The aim is to find which of 13 crystals of space group P3m1 has a volume per atom of 24.52 Å³, to within 0.60 Å³. The volume per atom is calculated for one candidate at a time with rVV10 in the unnamed plane-wave code. The table below lists the known mean atomic mass of each candidate.

```
candidate    mean atomic mass (u)
W2TeS3                       98.6
W2MoTe6                     136.6
HfSnSeS3                     78.7
Re3WTe3Se5                  126.7
Si3Sn4C9                     41.7
GaGe2BiTe5                  118.0
SbAs5Te7Se2                 103.2
Ti3WTe3Se5                   92.1
Pt2Si3Sn2C3                  74.8
VGe2BiS5                     62.8
Ge2Te5SeC                    97.1
HfSi2C3                      45.1
CdSiP2                       50.6
```

Earlier results for crystals of space group P3m1 show that those with a higher mean atomic mass mostly have a larger volume per atom, and this guides the choice of candidates. First to be calculated is W2MoTe6, with a volume per atom of 26.74 Å³. Since the result is above the target, GaGe2BiTe5 is chosen next for its lower mean atomic mass of 118.0 u. Its result is 30.51 Å³. GaGe2BiTe5 does not follow the expected trend: its result is further from the target. The mean atomic mass alone is therefore not a reliable guide, and the search carries on. With the value above the target, a candidate with a lower mean atomic mass is needed, and Ti3WTe3Se5 (92.1 u) gives 24.33 Å³. The search stops at Ti3WTe3Se5, whose value of 24.33 Å³ meets the target of 24.52 Å³. In all, three runs were needed.